Search over strain along [001] under uniaxial stress for a wanted volume per atom of GaSb (zinc blende)

For GaSb (zinc blende), the strain along [001] under uniaxial stress was sought at which the volume per atom equalled 29.914 Å³ to within 0.020 Å³. The runs used PET-OMat-S in UPET. The set of settings at which runs could be made was restricted to -1.6, -0.8, 0, +0.8 and +1.6 %.

The search began at -1.6 %, which gave 29.827 Å³. Because stretching a crystal usually gives it more volume, a result that was too low indicated which side to search next. The workflow ran -0.8 % and obtained 29.922 Å³. The result lay close enough to the target of 29.914 Å³, so the search stopped here. Interpolating between the runs, exactly 29.914 Å³ would have been reached at about -0.867 %.